Here we search for the thickness of a film with (010) faces that brings the mean nearest-neighbour distance of ZrTa (Cmmm) to 2.8824 Å within 0.0010 Å, using r2SCAN+D3(BJ)-ATM+SOC in the unnamed plane-wave code. We can only run the calculation at the following settings: 7.2, 9.5, 11.9 and 14.3 Å.

We begin with 14.3 Å, which gives 2.8892 Å. The first run used a setting at one end of the range, and its value came out too high. That leaves only settings on one side, so the next run uses 9.5 Å, which gives 2.8650 Å. We now know the target falls between the results at 9.5 Å and 14.3 Å. At 11.9 Å, a setting between them, we get 2.8824 Å. Since this lies within the tolerance, we stop here.

The table below lists every run described above, in the order in which it was made.

```
thickness (Å)  mean nearest-neighbour distance (Å)
14.3                                        2.8892
9.5                                         2.8650
11.9                                        2.8824
```